Which of 13 crystals that contain palladium has a longitudinal speed of sound of 4.694 km/s, within 0.070 km/s? The longitudinal speed of sound is calculated for one candidate at a time with PET-OMAD-S in UPET. Earlier calculations give the volume per atom of every candidate. These values are collected in the following table.

```
candidate,volume per atom (Å³)
Cu3Au4PdSn4 (C2/m),17.88
YPd2Sn (Heusler),18.71
HgPd5 (P3m1),15.40
SrZnPdSi2 (I-4m2),18.04
Pd2SiGe (Pmc2_1),15.17
InPd3 (Cu3Au type),15.64
BaPd2P2 (I4/mmm),18.37
LiMgPdSn (F-43m),16.58
BaPdAs (P-6m2),25.45
Ga2PdSi2 (P-3m1),17.19
Pd2SnBi (P-6m2),20.87
LiAl2Pd (Heusler),13.82
AuPd2Te6 (P-31m),24.29
```

Among crystals that contain palladium, a larger volume per atom has in earlier results mostly gone together with a lower longitudinal speed of sound. The search draws on this tendency.

The search starts with SrZnPdSi2. The result is 5.201 km/s. The result exceeds the target. We therefore turn to Pd2SnBi, whose volume per atom of 20.87 Å³ is larger. Its value is 3.575 km/s. Through the two latest results we draw a straight line, which meets the target near a volume per atom of 18.92 Å³. We take YPd2Sn, with 18.71 Å³, and obtain 4.031 km/s. The next candidate, BaPd2P2, has a smaller volume per atom of 18.37 Å³, since the last result was too low. It gives 4.688 km/s. This meets the target of 4.694 km/s within the tolerance. The crystal sought has been found after four runs.